Screening films that contain nitrogen by ionisation energy

Among 9 films that contain nitrogen, we want one with an ionisation energy of 5.4 eV, give or take 0.1 eV. The calculations use PBEsol in VASP 6.6.1 and treat one candidate per run. The crystal structures were relaxed beforehand with PBE, a different method from the one used for these values. We start from the band gap of the candidates, taken from earlier calculations and collected in the table below.

| candidate | crystal structure | film | band gap (eV) |
|---|---|---|---|
| Lu2Si3N4O3(100) | P-42_1m | 7.6 Å | 1.241 |
| Sc2GaN3(10-10) | P-3m1 | 5.5 Å | 1.974 |
| Si2N2O(010) | Cmc2_1 | 8.3 Å | 2.869 |
| TaNO(001) | P2_1/c | 5.2 Å | 1.788 |
| YN(001) | rock salt | 7.4 Å | 0.269 |
| InN(11-20) | wurtzite | 9.0 Å | 0.374 |
| B6As2PN3(10-10) | P31m | 13.4 Å | 0.248 |
| BN(11-20) | wurtzite | 11.5 Å | 3.924 |
| SiGeN2O(010) | Cc | 8.5 Å | 2.219 |

Among films that contain nitrogen, a larger band gap has mostly gone with a higher ionisation energy in earlier results, and the search uses this to choose the next candidate.

First up is Si2N2O(010), with a result of 6.6 eV. The target lies below this result, so the search continues with TaNO(001), which has a smaller band gap of 1.788 eV. It yields 6.5 eV. That is too high, so the next candidate has a smaller band gap: InN(11-20), with 0.374 eV. It gives 5.4 eV. This is the crystal the search was looking for.